## Which pressure gives Al2GaInN4 (P-42m) the density we want?

For Al2GaInN4 (P-42m), which pressure gives a density of 5.18 g/cm³, within 0.01 g/cm³? I find out by running PBE calculations in VASP 6.6.1. Runs are available at 0, 2.5, 5 and 7.5 GPa and at no other setting.

My first run, at 0 GPa, gives 5.04 g/cm³. With the value too low, I look at what we know: pressure raises the density. This points me to 5 GPa, and that run gives 5.18 g/cm³. The result lies within the tolerance, so I am done after two runs.